Among 9 films that contain selenium, I searched for one with an electron affinity of 3.67 eV, to within 0.03 eV, calculating candidates one by one with PBE in VASP.

I list the band gap of each candidate here, as known from earlier calculations.

```json
[
  {"candidate": "MgZn4SeS4(11-20)", "crystal structure": "R3m", "film": "7.8 Å", "band gap (eV)": 2.56},
  {"candidate": "Cd4SeS3(010)", "crystal structure": "Cm", "film": "8.5 Å", "band gap (eV)": 1.76},
  {"candidate": "Zn2SeS(11-20)", "crystal structure": "R3m", "film": "7.9 Å", "band gap (eV)": 2.12},
  {"candidate": "MgZn4Se4S(11-20)", "crystal structure": "R3m", "film": "6.1 Å", "band gap (eV)": 2.13},
  {"candidate": "Zn3Cd2TeSe4(100)", "crystal structure": "Imm2", "film": "8.5 Å", "band gap (eV)": 1.42},
  {"candidate": "Pb6Se5S(010)", "crystal structure": "C2/m", "film": "19.7 Å", "band gap (eV)": 0.35},
  {"candidate": "Cd3HgSe2S2(010)", "crystal structure": "Cm", "film": "8.6 Å", "band gap (eV)": 1.35},
  {"candidate": "TiSnSe4(110)", "crystal structure": "Imma", "film": "10.6 Å", "band gap (eV)": 0.48},
  {"candidate": "Sb4Te5Se(010)", "crystal structure": "C2/m", "film": "4.2 Å", "band gap (eV)": 1.39}
]
```

Among films that contain selenium, a larger band gap has mostly gone with a smaller electron affinity in earlier results, so I let that guide which candidate to try.

For Cd3HgSe2S2(010), the first candidate, I get 4.44 eV. To bring the value down I go to a larger band gap: MgZn4SeS4(11-20) at 2.56 eV gives 3.60 eV. To bring the value up I go to a smaller band gap: MgZn4Se4S(11-20) at 2.13 eV gives 3.68 eV. The result is close enough to 3.67 eV, which makes this the crystal I was after.